The aim is to find, among 11 crystals of space group P-4m2, one with a transverse speed of sound of 3.619 km/s, to within 0.060 km/s. The transverse speed of sound is calculated with PET-OMAD-S in UPET, one candidate at a time.

Each candidate's mean atomic mass is known in advance:

| candidate | mean atomic mass (u) |
|---|---|
| GaAlP2 | 39.66 |
| GaIn3As2N2 | 74.01 |
| InBN2 | 38.41 |
| Na2MgZnAs2 | 47.58 |
| ZnBeS2 | 34.63 |
| AlIn5P6 | 65.58 |
| ZrHfNi2Sn2 | 104.09 |
| Ga3InSb4 | 101.38 |
| Cd3HgS4 | 83.26 |
| Mg2SeS | 39.91 |
| Be2TeS | 44.42 |

The choice is guided by earlier results for crystals of space group P-4m2: where the mean atomic mass is higher, the transverse speed of sound is mostly lower.

First comes ZrHfNi2Sn2. Its transverse speed of sound is 2.744 km/s. Below target. Next is Cd3HgS4, whose mean atomic mass is lower, at 83.26 u. It returns 1.704 km/s. Cd3HgS4 runs against the expected trend and moves away from the target. Other factors besides the mean atomic mass play a part. The search continues. As the value is below the target, ZnBeS2 is chosen next for its lower mean atomic mass of 34.63 u. It yields 3.631 km/s. That matches the target of 3.619 km/s within the tolerance, so this is the crystal looked for, found after three runs.